Among 9 crystals of four elements, find one with an effective hole mass of 0.302 mₑ to within 0.070 mₑ. Each candidate needs its own PBE calculation in SIESTA. The calculations used structures already relaxed with a different method, r2SCAN. Each candidate's band gap is already known from earlier work. Here they are.

| candidate | structure | band gap (eV) |
|---|---|---|
| La4LuSc3O12 | P-1 | 3.81 |
| RbCa4AsO3 | P-6m2 | 1.45 |
| Hf2Si2SO7 | Cm | 3.36 |
| ScIn2BN4 | P3m1 | 0.78 |
| KCa4AsO3 | P-6m2 | 1.36 |
| ZnCd3HgSe5 | Cm | 0.41 |
| Ba2TiPbO6 | P4/mmm | 0.64 |
| Hf2SnPbO6 | Amm2 | 2.30 |
| ScTaSn2O6 | Amm2 | 2.30 |

We use a rule from earlier results for crystals of four elements. A larger band gap usually comes with a larger effective hole mass. This guides the choice.

1. Our first choice is RbCa4AsO3. The calculation gives 2.084 mₑ.
2. Too high. The next candidate should have a smaller band gap. We take ZnCd3HgSe5 (0.41 eV), which gives 0.126 mₑ.
3. The last two results, joined by a straight line, point to a band gap of roughly 0.50 eV. Next: Ba2TiPbO6 (0.64 eV), result 1.242 mₑ.

The search ends here without a match. The results so far and the rule behind the search suggest that the wanted crystal should have a band gap between 0.41 eV and 0.64 eV. None of the untried candidates falls in that range. The closest result was that of ZnCd3HgSe5, at 0.126 mₑ.